Searching among crystals of space group P-3m1 that contain oxygen for a crystal with a chosen density of states near the Fermi level

Which of 9 crystals of space group P-3m1 that contain oxygen has a density of states near the Fermi level of 0.38 states/eV per atom, to within 0.01 states/eV per atom? The density of states near the Fermi level is calculated for one candidate after another with PBEsol in SIESTA. As input, the calculations used structures previously relaxed with PBE. The table gives the known mean atomic mass of every candidate.

| candidate | mean atomic mass (u) |
|---|---|
| Na2CoNiO4 | 28.5 |
| Zr4Mo2NO | 73.4 |
| ZnCu2SiO4 | 35.6 |
| Zr2NbO6 | 41.3 |
| HfCdCu2O4 | 60.2 |
| CdCu2GeO4 | 47.0 |
| CdCu2SnO4 | 52.8 |
| CdCu2SiO4 | 41.4 |
| LaTiAl2O6 | 33.7 |

Earlier results for crystals of space group P-3m1 that contain oxygen show that those with a higher mean atomic mass mostly have a higher density of states near the Fermi level. This guides the choice among the candidates. The first candidate is Zr2NbO6, with a density of states near the Fermi level of 0.66 states/eV per atom. Too high. Next is LaTiAl2O6, whose mean atomic mass of 33.7 u is lower, with a result of 0.38 states/eV per atom. That matches 0.38 states/eV per atom closely enough, so the search stops after two runs.